Matching a target minimum direct gap across crystals of two elements

Which of 13 crystals of two elements reaches a minimum direct gap of 1.0 eV, within 0.2 eV? We answer this with G0W0@PBE in VASP 6.6.1, calculating one candidate at a time. The crystal structures come from an earlier relaxation with rev-vdW-DF2. Below, we list the mean atomic mass that is already known for each candidate.

| candidate | structure | mean atomic mass (u) |
|---|---|---|
| AlN | P6_3/mmc | 20.5 |
| PbSe | Cmcm | 143.1 |
| WO2 | P6_3/mmc | 71.9 |
| GaN | Fmm2 | 41.9 |
| AsF5 | I4/m | 28.3 |
| ZnO | rock salt | 40.7 |
| SiC | zinc blende | 20.0 |
| ZnO | zinc blende | 40.7 |
| InBr | Cmcm | 97.4 |
| BrF3 | Cmc2_1 | 34.2 |
| AlN | P-6m2 | 20.5 |
| GaS | P6_3/mmc | 50.9 |
| PbS | Cmcm | 119.6 |

Earlier results for crystals of two elements show that those with a higher mean atomic mass mostly have a smaller minimum direct gap. This guides the choice among the candidates. For ZnO (zinc blende), the first candidate, the calculation yields 1.7 eV. The result exceeds the target. We pick GaN, with a higher mean atomic mass of 41.9 u, and obtain 2.8 eV. Contrary to the rule of thumb, GaN moves the result away from the target, so the mean atomic mass does not tell the whole story. To bring the value down, the next candidate is WO2, with a higher mean atomic mass of 71.9 u. It gives 2.3 eV. Since the value is too high, we move to a higher mean atomic mass and calculate PbS (119.6 u), which yields 1.4 eV. From a straight line through the last two points, the target lies at a mean atomic mass near 140.8 u. The nearest remaining crystal, PbSe at 143.1 u, returns 1.1 eV. That matches the target of 1.0 eV within the tolerance, and the search ends after five runs.